Here the goal is a volume per atom of 22.355 Å³ for Zn4Te2SeS (Amm2), within 0.100 Å³, and the setting to vary is pressure. All runs use PBEsol in VASP 6.6.1. Keep in mind that calculations could only be done for 0, 2, 4 and 6 GPa.

I began at 0 GPa and got 24.235 Å³. So far the result is too high, and pressure lowers the volume per atom. That points to 4 GPa, and running it gave 22.845 Å³. A straight line through the last two runs reaches the target at about 5.4 GPa. The nearest available setting is 6 GPa, which gives 22.286 Å³. Close enough: the result is within tolerance, and three runs were needed in total.